The question was at which strain along [0001] under uniaxial stress the volume per atom of AlCu (R-3m) would reach 13.887 Å³, within 0.005 Å³, and we answered it with PBE calculations in VASP. Only the settings 0, +0.5, +1 and +1.5 % are admissible for the calculations.

To begin with we ran at 0 %, and the result was 13.814 Å³. Since stretching a crystal usually gives it more volume, and our value was too low, we went to +1 % next. It came out at 13.884 Å³. That was within the tolerance, so we stopped there.